I ran PBE in VASP to find the pressure at which Ta2NbCo9 (P4/mmm) reaches a lattice parameter c of 10.70 Å. The tolerance was 0.01 Å. Any run would have to use one of 0, 5, 10 and 15 GPa.

The first run, at 0 GPa, gives 10.90 Å. The current value is too high. The relevant fact here is that pressure usually shortens the lattice parameters. Following it, the next setting is 5 GPa. That run gives 10.82 Å. The direction was right, the distance too short. The next run, at 15 GPa, gives 10.70 Å. This one is within the tolerance. The search is finished.